**Locating the pressure that yields a desired lattice parameter c for ZnCd5SeS5 (P3m1)**

The aim is a lattice parameter c of 20.059 Å (tolerance 0.007 Å) for ZnCd5SeS5 (P3m1), to be reached by varying the pressure. Calculations use PET-OMAD-S in UPET. Runs can be carried out only at 0, 0.5, 1 and 1.5 GPa, with no intermediate settings.

We start at 0 GPa and obtain 20.194 Å. The value obtained so far is too high. It is known that pressure usually shortens the lattice parameters, so the search moves to 1 GPa and obtains 20.103 Å.

A straight line through the last two runs reaches the target at about 1.48 GPa. The nearest available setting, 1.5 GPa, gives 20.061 Å. This lies within the tolerance, and the search ends after three runs.